The aim was to find the biaxial strain in the (001) plane for which Cs2SnPbI6 (P4/m) has a band gap of 0.564 eV, to a tolerance of 0.010 eV. Calculations were carried out with PBE in CP2K. All calculations were carried out on structures relaxed beforehand with PBEsol. Runs are available at -3.6, -2.4, -1.2 and 0 % and at no other settings.

At 0 %, the initial run gave a value of 0.741 eV. An extreme setting was used for the first run, and its value exceeded the target. The remaining candidates therefore all lay to one side of it. Moving to -1.2 % gave 0.659 eV.

The last two results, joined by a straight line, point to about -2.6 %. A calculation at the nearest available setting, -2.4 %, gave 0.563 eV. The result is within the tolerance, and no further runs were needed. In total the search took three runs.